# Searching crystals that contain vanadium for a target refractive index

Target: refractive index of 2.4 ± 0.1 among 10 crystals that contain vanadium. Candidates are calculated one by one with PBEsol in VASP. The candidates and their band gaps, as found in earlier calculations, are as follows.

| candidate | structure | band gap (eV) |
|---|---|---|
| LuVO4 | I4_1/amd | 2.9 |
| Lu2VPO8 | I-4m2 | 3.1 |
| MgVAsO6 | Cm | 2.2 |
| VIn2PO8 | Amm2 | 2.8 |
| LaLuV2O8 | I-4m2 | 2.9 |
| VTl3Se4 | I-43m | 1.5 |
| Cs2SrV4O12 | P4/mmm | 2.6 |
| V2Cd2O7 | Fd-3m | 1.5 |
| VInO4 | I4_1/a | 1.6 |
| YV2AlO8 | I-4 | 2.0 |

For crystals that contain vanadium, earlier results link band gap and refractive index: where the band gap is larger, the refractive index is mostly lower. This sets the order of the search. First candidate: LaLuV2O8, refractive index 2.1. Too low, so a crystal with a smaller band gap is next: VIn2PO8 (band gap 2.8 eV). It gives 1.9. VIn2PO8 went the wrong way despite its band gap, so the band gap alone does not decide. Continuing. To bring the value up, MgVAsO6 is chosen for its smaller band gap (2.2 eV). Result: 1.9. To bring the value up, VInO4 is chosen for its smaller band gap (1.6 eV). Result: 2.4. That is within the tolerance around the target of 2.4, so this crystal is the answer. The search took four runs.